Which of 10 crystals that contain hafnium has a net spin moment per atom of 0.10 μB, within 0.01 μB? We calculate the net spin moment per atom for one candidate at a time with LDA in SIESTA. The geometries were taken from an earlier relaxation carried out with PBE+D3(BJ). From earlier calculations, we have the following values of density of states near the Fermi level for the candidates.

```
candidate        DOS within 0.2 eV of the Fermi level (states/eV per atom)
HfVS4 (P-6m2)                                                         0.41
ZrHfVSe6 (P3m1)                                                       0.57
HfVS4 (P2/m)                                                          0.53
Hf2VSe6 (C2/m)                                                        0.55
Hf2VS6 (C2/m)                                                         0.49
HfVSe3S (P3m1)                                                        0.35
Hf2VSe2S4 (Cm)                                                        0.49
HfVPtTe6 (P3m1)                                                       0.51
HfVTe4 (P2/m)                                                         0.57
HfVSe4 (P2/m)                                                         0.53
```

Looking at earlier results for crystals that contain hafnium, a higher density of states near the Fermi level usually comes with a larger net spin moment per atom. The search makes use of this.

First up is HfVSe4, which gives 0.18 μB.

With the result above the target, we try HfVS4 (P-6m2), whose density of states near the Fermi level of 0.41 states/eV per atom is lower. Its result is 0.10 μB.

The result of 0.10 μB for HfVS4 (P-6m2) is close enough to 0.10 μB, so we stop here after two runs.